Search over 10 crystals of space group R3m that contain carbon. Target mean nearest-neighbour distance: 1.9525 Å within 0.0200 Å. Each candidate is a separate PBE calculation in SIESTA.

Candidates and their known mean atomic mass:

| candidate | mean atomic mass (u) |
|---|---|
| TiTaAlC | 67 |
| TiSiC2 | 25 |
| ZrTiC | 50 |
| HfWMoC2 | 96 |
| Ta2Si3C5 | 51 |
| Si3Sn2C3 | 45 |
| BaCO3 | 39 |
| Si3Ge4Sn2C | 62 |
| Ta3NbC3 | 96 |
| Ti2Mo2C3 | 46 |

Known trend for crystals of space group R3m that contain carbon: mean atomic mass and mean nearest-neighbour distance mostly rise together. The choice of candidates follows this. First: HfWMoC2. Result: 2.1629 Å. Too high. So the next pick has a lower mean atomic mass. TiTaAlC, with 67 u, gives 2.3285 Å. The result for TiTaAlC moved away from the target, against the rule of thumb. The mean atomic mass is not all that counts. The search goes on. To lower the result, TiSiC2 is chosen for its lower mean atomic mass of 25 u. It gives 1.9475 Å. This is the crystal that was looked for. The search ends here.